We seek, among 10 crystals that contain niobium, a crystal whose density equals 9.97 g/cm³ to within 0.30 g/cm³. Each candidate is computed in turn with PBEsol in VASP.

Below, the candidates are listed with their known mean atomic mass.

```json
[
  {"candidate": "NbW6", "structure": "Fmmm", "mean atomic mass (u)": 171},
  {"candidate": "Ta5NbAs2P4", "structure": "Cm", "mean atomic mass (u)": 106},
  {"candidate": "Ba2NbBiO6", "structure": "P4/mmm", "mean atomic mass (u)": 67},
  {"candidate": "DyNbO4", "structure": "I4_1/amd", "mean atomic mass (u)": 53},
  {"candidate": "NbFeCo3Cu3", "structure": "P-4m2", "mean atomic mass (u)": 65},
  {"candidate": "Nb6GaIn", "structure": "Pm-3", "mean atomic mass (u)": 93},
  {"candidate": "NbRuMo", "structure": "P3m1", "mean atomic mass (u)": 97},
  {"candidate": "Nb2Cu3", "structure": "P4/nmm", "mean atomic mass (u)": 75},
  {"candidate": "Nb2VW3", "structure": "Cmmm", "mean atomic mass (u)": 131},
  {"candidate": "Ta5NbRu6", "structure": "C2/m", "mean atomic mass (u)": 134}
]
```

For crystals that contain niobium, earlier results show that a higher mean atomic mass mostly goes with a higher density. This trend guides the choice of the next candidate. We begin with DyNbO4, obtaining 6.13 g/cm³. Since the value is too low, NbRuMo is tried next, having a higher mean atomic mass of 97 u. It yields 10.44 g/cm³. Next comes Nb6GaIn, whose mean atomic mass of 93 u is closest to the linear estimate of 92 u. Its result is 8.82 g/cm³. Combining the completed calculations with the search criterion places the mean atomic mass of the sought crystal between 93 u and 97 u. None of the untested candidates lies within this window. Among the crystals computed so far, NbRuMo came closest, with 10.44 g/cm³.